Using the pressure to bring the volume per atom of SrHfO3 (cubic perovskite) to a wanted value

The task in this exercise is to find the pressure that brings the volume per atom of SrHfO3 (cubic perovskite) to 13.703 Å³, to within 0.030 Å³, using PBE as implemented in VASP 6.6.1. Calculations are available only at the following settings: 0, 3, 6 and 9 GPa.

We begin at 0 GPa and obtain 14.177 Å³. Physics tells us that pressure lowers the volume per atom. With the current value too high, the search moves to 3 GPa, which gives 13.928 Å³.

Next, a straight line through the two latest points suggests about 5.7 GPa. The nearest available choice, 6 GPa, yields 13.701 Å³. Here the result meets the target within the tolerance, and the search is complete after three runs.

Below, the runs just described are set out in the order they were performed.

```
pressure (GPa),volume per atom (Å³)
0,14.177
3,13.928
6,13.701
```